I wanted to find out which of 10 crystals that contain cadmium had a band gap of 1.241 eV, within 0.080 eV. The candidates were calculated one at a time with LDA in GPAW. Before these calculations, all structures had been relaxed with r2SCAN. The mean atomic mass of each candidate was already known and is listed in the following table.

| candidate | structure | mean atomic mass (u) |
|---|---|---|
| CdCu2SnSe2S2 | C2 | 73 |
| MgCd5S6 | P31m | 65 |
| Cd4SeS3 | Pm | 78 |
| CdPbP2 | I-42d | 95 |
| GaCd2AgO4 | Aem2 | 58 |
| Be3CdSeS3 | Amm2 | 39 |
| CdHg2SeS2 | Cmc2_1 | 109 |
| Cd4Te2SeS | Pm | 102 |
| ZnCd3S4 | I-42m | 66 |
| CdTiO3 | Pnma | 42 |

Among crystals that contain cadmium, a higher mean atomic mass had mostly come with a smaller band gap in earlier results, so this trend was followed when picking candidates.

1. The first candidate was CdHg2SeS2, with a calculated band gap of 0.000 eV.
2. The value was too low. The next candidate therefore had a lower mean atomic mass: Cd4SeS3, with 78 u, which gave 0.580 eV.
3. A linear estimate from the last two results placed the target at a mean atomic mass of about 43 u. The nearest candidate left was CdTiO3 (42 u), which gave 2.145 eV.
4. A straight line through the last two results put the target at a mean atomic mass of about 63 u. Of the remaining candidates, MgCd5S6 came closest, with 65 u, and it gave 1.210 eV.

This matched the target of 1.241 eV, and the search was stopped.